Problem: find one of 10 films with (100) faces that contain nickel with a surface energy of 1.01 J/m², allowing 0.05 J/m². Calculations use PET-MAD-S 1.6 in UPET 0.3.1, one candidate at a time. From earlier calculations, the candidates have the following mean nearest-neighbour distance:

| candidate | crystal structure | film | mean nearest-neighbour distance (Å) |
|---|---|---|---|
| NiPtGe2(100) | Pmn2_1 | 7.2 Å | 2.38 |
| NbNi3(100) | Pmmn | 4.2 Å | 2.44 |
| LaNi2Ge2(100) | I4/mmm | 8.3 Å | 2.45 |
| LuNi2B2C(100) | I4/mmm | 3.4 Å | 1.79 |
| SrNi2Ge2(100) | I4/mmm | 6.3 Å | 2.47 |
| Sc2InNi2(100) | P4/mbm | 10.6 Å | 2.59 |
| TiNiSi2(100) | Pmn2_1 | 9.5 Å | 2.38 |
| NiRhAs(100) | P4/nmm | 12.4 Å | 2.35 |
| La2InNi2(100) | P4/mbm | 11.3 Å | 2.68 |
| Ni4SiGe(100) | Pmn2_1 | 3.7 Å | 2.35 |

Among films with (100) faces that contain nickel, a larger mean nearest-neighbour distance mostly goes with a lower surface energy, according to earlier results. The search uses this rule.

Start with NiRhAs(100). The result is 1.59 J/m². The value exceeds the target, so the choice moves to a larger mean nearest-neighbour distance. La2InNi2(100) (2.68 Å) gives 1.03 J/m². This is the required crystal. The search took two runs.